For HfTiSiGeO8 (I-4m2), we seek the pressure at which the volume per atom comes to 10.6 Å³ within 0.1 Å³, using PBEsol calculations in VASP. Calculations are available only at 0, 5, 10 and 20 GPa, so the answer must be chosen from these settings.

The search begins at 0 GPa with a value of 10.8 Å³. It is known that pressure lowers the volume per atom. The present value is too high, so the search moves to 5 GPa and obtains 10.6 Å³. This meets the target of 10.6 Å³ within the tolerance, and no further runs are needed.